A search over films that contain yttrium for a target ionisation energy

Among 9 films that contain yttrium, which one has an ionisation energy close to 7.0 eV? We accept anything within 0.1 eV. Each run is a PBE calculation in CP2K. The atoms were not relaxed in these runs. That step had been done before, with PBEsol. Here is the band gap of each candidate. We know these from earlier calculations.

| candidate | crystal structure | film | band gap (eV) |
|---|---|---|---|
| YNbO4(100) | P2_1 | 10.2 Å | 2.76 |
| Y3AlN4(11-20) | R-3m | 8.3 Å | 0.53 |
| YIn2Cu3O6(010) | C2/m | 15.2 Å | 0.76 |
| Y2ScGaN4(11-20) | R3m | 8.2 Å | 0.67 |
| YScInN3(110) | I4mm | 9.4 Å | 0.89 |
| Y2Sc3N5(010) | Immm | 4.7 Å | 0.52 |
| YScN2(110) | P4/mmm | 4.7 Å | 0.34 |
| YSc2InN4(100) | I-4m2 | 9.3 Å | 1.02 |
| Y2ScInN4(11-20) | R-3m | 5.0 Å | 0.34 |

Among films that contain yttrium, earlier results link the two properties. A larger band gap mostly comes with a higher ionisation energy. That guides the next choice.

1. We start with YScInN3(110). The result is 3.7 eV.
2. The result is too low, so the next band gap should be larger. YNbO4(100) has 2.76 eV. It gives 6.9 eV.

That is close enough to the target. This crystal is the one, and it took two runs to find.